To see at which pressure CeO2 (fluorite) attains a minimum direct gap of 2.14 eV, within 0.01 eV, we run a sequence of calculations with rev-vdW-DF2 in CP2K 2026.2. The calculations are limited to a fixed set of settings, namely 0, 2, 4 and 6 GPa, and no values in between are available.

The first run, at 0 GPa, gives 1.95 eV. The first run used a setting at one end of the available range, and its value came out too low. Only settings on one side remain, so the next run uses 2 GPa. It gives 2.05 eV. If we draw a straight line through the last two points, it meets the target near 3.8 GPa. We take 4 GPa, the closest setting we have, and obtain 2.14 eV. The result is close enough to the target of 2.14 eV, and no further runs are needed.